### Finding the strain along [100] under uniaxial stress that gives TiO2 (Pbca) its target effective electron mass

We want the strain along [100] under uniaxial stress at which the effective electron mass of TiO2 (Pbca) comes to 1.53 mₑ, give or take 0.01 mₑ, and we are finding it with PBEsol in Quantum ESPRESSO 7.5. We can carry out the calculations at -0.75, 0, +0.75 and +1.5 %, and at no other settings.

First up is the run at 0 %, which gives 1.45 mₑ. That is too low, and one run doesn't tell us which way to go, so we tried +0.75 % next. It gives 1.38 mₑ. From the last two points, a straight line hits the target at roughly -0.86 %. The closest setting on offer is -0.75 %, with a result of 1.53 mₑ. This meets the target of 1.53 mₑ within the tolerance, and the search is finished.